**The thickness of a film with (0001) faces at which In2O3 (R-3c) reaches the wanted band gap**

Our aim was to tune the thickness of a film with (0001) faces until the band gap of In2O3 (R-3c) came within 0.020 eV of 1.241 eV. All runs were done in VASP with PBEsol. The calculations could be done at 7.3, 9.7, 12.1 and 14.6 Å only.

The run at 12.1 Å comes out at 1.285 eV. This is higher than we want, and we need a second point to see which way to go. At 9.7 Å we get 1.433 eV. The direction was wrong. On the other side, at 14.6 Å, the result is 1.228 eV. That is within the tolerance, so the search stops here.